The question is which of 11 crystals of four elements has a net spin moment per atom of 0.691 μB, within 0.020 μB. The net spin moment per atom was calculated for one candidate at a time, with PBE in SIESTA. Before these calculations, the structures were relaxed with a different method, PBEsol.

For each candidate, the density of states near the Fermi level from earlier calculations is as follows.

```
candidate            DOS within 0.2 eV of the Fermi level (states/eV per atom)
SrHfFe2O6 (R32)                                                          0.420
FeNi3Ir3Ge (P4mm)                                                        0.996
CoNi3Cu2Sn2 (Pm)                                                         0.721
La2AlNiO6 (P4/mmm)                                                       0.100
Co3NiSiPb (P3m1)                                                         1.136
Sr2VFeO6 (P4/mmm)                                                        0.252
Na2NiGeO4 (P-3m1)                                                        0.506
Sr2FeSeO6 (Fm-3m)                                                        0.092
Mn3In2Re3C2 (P-4m2)                                                      0.743
GaCo6PdN2 (P4/mmm)                                                       1.049
La2HfMnO6 (P4/mmm)                                                       0.392
```

The choice of the next candidate is guided by earlier results for crystals of four elements, in which a higher density of states near the Fermi level mostly coincided with a larger net spin moment per atom.

The first candidate is La2HfMnO6, with a calculated net spin moment per atom of 0.285 μB. Since the result is below the target, I chose a crystal with a higher density of states near the Fermi level, namely GaCo6PdN2 (1.049 states/eV per atom), which gave 0.702 μB. That matches the target of 0.691 μB, so this crystal is the one looked for.